The aim is to find the pressure at which the mean nearest-neighbour distance of AlRh (CsCl type) equals 2.565 Å to within 0.003 Å. Calculations were performed with PBEsol in SIESTA 5.4.2. Calculations are available only at 0, 5, 10 and 15 GPa.

The first run, at 15 GPa, gives 2.529 Å. It is known that pressure usually brings the atoms closer together. As the value so far is too low, the next run used 5 GPa and yielded 2.563 Å. This value lies within the tolerance of the target, and the search stops here.